Screening films that contain silicon for a given ionisation energy

The aim is to find which of 13 films that contain silicon has an ionisation energy of 5.4 eV, within 0.2 eV. The ionisation energy is calculated for one candidate at a time with HSE06@PBE in GPAW. The calculations used crystal structures relaxed with PBEsol. The table below lists the band gap of each candidate, taken from earlier calculations.

```
candidate       crystal structure                               film  band gap (eV)
MgSiO3(100)                  C2/m                             20.7 Å            5.1
HfSiC2(11-20)              P6_3mc                              5.0 Å            0.9
SiO2(10-10)                     –              7 Å, O at the surface            4.0
SiC(11-20)               wurtzite                    4.6 Å, H-capped            4.7
LaTaSi2O8(100)              I-4m2                              6.9 Å            5.1
Si5Ge(11-20)                 P3m1                    5.8 Å, H-capped            2.2
Si3Cl(0001)                     –  10 Å, H-capped, Cl at the surface            1.4
LiSiNO(100)                Pca2_1                             13.0 Å            5.1
MgSiN2(11-20)                P3m1                             10.8 Å            3.0
ZnSiS3(010)                    Cc                              5.6 Å            2.8
Li2CdSiO4(100)               C2/m                              9.6 Å            3.4
SiSn(11-20)                  P3m1                    8.5 Å, H-capped            1.8
Si2PbC3(11-20)               P3m1                              9.9 Å            0.9
```

Earlier results for films that contain silicon show that those with a larger band gap mostly have a higher ionisation energy. This was used to guide the choice.

1. SiSn(11-20) is calculated first. Its ionisation energy is 4.9 eV.
2. The value is under the target. Next is Si5Ge(11-20), whose band gap is larger, at 2.2 eV. The result is 5.2 eV.

This is the crystal being searched for, and the search ends after two runs.